CoNi2 (CdI2 type): matching a target mean nearest-neighbour distance by varying the shear strain between [1-100] and [0001]

The question was at which shear strain between [1-100] and [0001] the mean nearest-neighbour distance of CoNi2 (CdI2 type) reached 2.4540 Å, within 0.0020 Å. We answered it with MEAM calculations in LAMMPS. The available settings were 0, +2.25, +4.5 and +6.75 %. No others could be used.

We started at 0 %. The result was 2.4905 Å.

The first run had used the setting at one end of the range. Its result was too high. Only settings on one side were left. The next was +4.5 %. It gave 2.4667 Å.

A straight line through the last two runs reached the target at about +6.9 %. The nearest available setting was +6.75 %. It gave 2.4536 Å.

This lay within the tolerance of the target, so we stopped.